Finding a crystal with a set formation energy among crystals that contain iron

Which of 10 crystals that contain iron has a formation energy of −0.53 eV/atom, within 0.03 eV/atom? The search answers this by calculating one candidate at a time with PBEsol in VASP 6.6.1.

The table below lists the known mean atomic mass of each candidate.

\begin{tabular}{lr}
\hline
candidate & mean atomic mass (u) \\
\hline
GaFeO3 (R-3) & 34.7 \\
Fe3NiP4 (Pm) & 43.8 \\
Fe7Ni (Pmmm) & 56.2 \\
ZnFeTe2 (R3m) & 94.1 \\
Fe4CoPd (Pm) & 64.8 \\
Cr3FeAs4 (P2/m) & 63.9 \\
FeCo (Fd-3m) & 57.4 \\
MnFeP (P-62m) & 47.3 \\
FePt3 (C2/m) & 160.3 \\
Fe2NCl (P3m1) & 40.3 \\
\hline
\end{tabular}

For crystals that contain iron, earlier results link mean atomic mass and formation energy. A higher value of one mostly comes with a higher value of the other. The choice of candidates follows this. Candidate 1 is FeCo, with a formation energy of 0.08 eV/atom. Too high a value calls for a lower mean atomic mass. The next candidate is GaFeO3, at 34.7 u. The result is −1.56 eV/atom. A linear estimate from the last two results gives a mean atomic mass of about 49.0 u. The closest remaining candidate is MnFeP, with 47.3 u. Its result is −0.63 eV/atom. This is below the target. The next crystal is Fe7Ni, whose mean atomic mass of 56.2 u is higher. It gives 0.03 eV/atom. The mean atomic mass of the wanted crystal is expected between 47.3 u and 56.2 u. This follows from the results so far and the rule used in the search. No untried candidate falls between these values. The search closes after four runs. The nearest result is that of MnFeP, at −0.63 eV/atom.